This section searches 9 crystals that contain hafnium for one with a density of 11.824 g/cm³ within 0.200 g/cm³. Each candidate's density is calculated in turn with MACE-MPA-0, using MACE. Each candidate's mean atomic mass is known beforehand and is given in the table below.

```
candidate,mean atomic mass (u)
ZrHfNb2O8 (I-42m),48.6
HfTaO4 (R-3m),70.6
BaHfTiSnO6 (F-43m),57.8
HfMnFe4O8 (F-43m),41.8
Zr2Hf2SnO10 (R-3m),54.5
Hf5TiC2N4 (P-3m1),85.0
Hf4Ru2BN (P-3m1),117.6
ZrHf2TiO8 (P2),52.0
Hf3TiN4 (P4/mmm),79.9
```

In earlier work on crystals that contain hafnium, those with a higher mean atomic mass were mostly found to have a higher density. Candidates are picked with this in mind.

1. First to be calculated is ZrHfNb2O8, with a density of 7.222 g/cm³.
2. Since the result is below the target, Hf5TiC2N4 is chosen next for its higher mean atomic mass of 85.0 u. Its result is 12.164 g/cm³.
3. Linear estimate from the last two results: mean atomic mass about 82.5 u. Closest remaining candidate: Hf3TiN4, at 79.9 u. Result: 11.800 g/cm³.

With this the search is complete after three runs: this is the crystal required.